This search determined the biaxial strain in the (001) plane at which the in-plane stress of Cu2SnS3 (Cc) equalled 1.45 GPa within 0.30 GPa, using r2SCAN in VASP 6.6.1. Only the settings -2.4, -1.2, +1.2 and +2.4 % were open to calculation.

The first run, at -1.2 %, gave -1.72 GPa. +2.4 % was tried next and gave 3.19 GPa. It had been chosen because the value was too low and because more stretching needs more tensile stress. A straight line through the last two runs reached the target at about +1.1 %. The nearest available setting, +1.2 %, gave 1.51 GPa. With this value inside the tolerance, the search was complete after three runs.